Wanted is the biaxial strain in the (100) plane at which the volume per atom of NiPt (P4/mmm) comes to 12.748 Å³, give or take 0.020 Å³. The answer comes from calculations with EAM in LAMMPS. Runs are possible only at -1.2, 0, +1.2 and +2.4 %.

The first run is at 0 % and gives 12.608 Å³. So far the value is too low. It is known that stretching a crystal usually gives it more volume. This points to +2.4 % as the next setting. The result is 12.880 Å³. The linear estimate from the last two runs is about +1.2 %. The next run uses the nearest available setting, +1.2 %, and gives 12.739 Å³. This lies within the tolerance. The search ends after three runs.